### SiSnC2 (P6_3mc): finding the strain along [0001] under uniaxial stress that gives the wanted mean nearest-neighbour distance

For SiSnC2 (P6_3mc), which strain along [0001] under uniaxial stress gives a mean nearest-neighbour distance of 1.959 Å? A result within 0.001 Å counts. We find out with PBE in VASP 6.6.1. Pick from -1.5, -1, -0.5 and 0 %. Those are the only settings we can run.

Our first setting is 0 %. It gives 1.966 Å. The last value was too high. Since stretching a crystal usually moves its atoms apart, the right move is toward −0.5 %. The result there is 1.962 Å. From the last two runs, a linear estimate puts the target at about −0.87 %. We take −1 %, the closest available. It gives 1.959 Å. This is close enough to the target of 1.959 Å, and we stop after three runs.